# Which biaxial strain in the (001) plane gives Ag2Au3Sn (C2/m) the required density

PBEsol calculations in VASP locate the biaxial strain in the (001) plane that gives Ag2Au3Sn (C2/m) a density of 14.14 g/cm³, within 0.04 g/cm³. The available runs cover -2.4, -1.2, 0, +1.2 and +2.4 % and no settings in between.

Starting at -1.2 %, the result is 14.51 g/cm³. The current result is too high, and stretching a crystal usually lowers its density. The search therefore tries +1.2 % next and obtains 14.13 g/cm³. That result meets the tolerance, and the search ends after two runs. An interpolation between runs puts the exact value of 14.14 g/cm³ near +1.14 %.